Search among crystals of space group P2 for a crystal with a set band gap

The question addressed is which of 13 crystals of space group P2 has a band gap of 5.040 eV, within 0.200 eV. The band gap is calculated one candidate at a time with r2SCAN in VASP 6.6.1. Values of volume per atom from earlier calculations are given below for each candidate.

```
candidate      volume per atom (Å³)
CuAu3Sn2Sb2                    22.4
TiNbVSi6                       13.7
YScTa2O8                       12.2
ZrTiNb4Si12                    14.8
AlW3Mo4                        15.7
Mg3ZnBe2Cd2S8                  20.5
Ga8As5P3                       21.8
Si3GeO8                         8.0
ZrHfTi2Si4Ge4                  16.0
SiGe2Sn3O12                    16.0
HfSn3O8                        12.0
ZnCdW2O8                       11.9
ZrTaSi4                        15.4
```

Among crystals of space group P2, a larger volume per atom has mostly been found together with a smaller band gap in earlier results. The choice of the next candidate is guided by this.

A first calculation was made for AlW3Mo4, giving 0.000 eV. The value is too low. The search moves to a smaller volume per atom. For Si3GeO8, with 8.0 Å³, the result is 5.142 eV. With this result, the crystal sought is identified, and the search is stopped.